We seek, among 8 crystals of space group Cmmm, one whose density of states near the Fermi level is 0.431 states/eV per atom within 0.030 states/eV per atom, calculating the density of states near the Fermi level of one candidate at a time with r2SCAN+rVV10 in VASP. Volume per atom of the candidates, from earlier calculations:

| candidate | volume per atom (Å³) |
|---|---|
| ZrHf | 22.32 |
| Nb3Cu | 16.61 |
| AlAuH4 | 10.84 |
| ZrSi | 18.15 |
| AlW | 15.14 |
| ZrTi2Si2Ge | 16.11 |
| Nb3Pd | 17.21 |
| YAuH4 | 10.84 |

Earlier results for crystals of space group Cmmm show that those with a larger volume per atom mostly have a higher density of states near the Fermi level. This guides the choice among the candidates. First candidate: YAuH4, with a density of states near the Fermi level of 0.073 states/eV per atom. The result falls short of the target. Next: AlW, whose volume per atom is larger (15.14 Å³). Result: 0.426 states/eV per atom. The target is 0.431 states/eV per atom, and this crystal meets it. Total: two runs.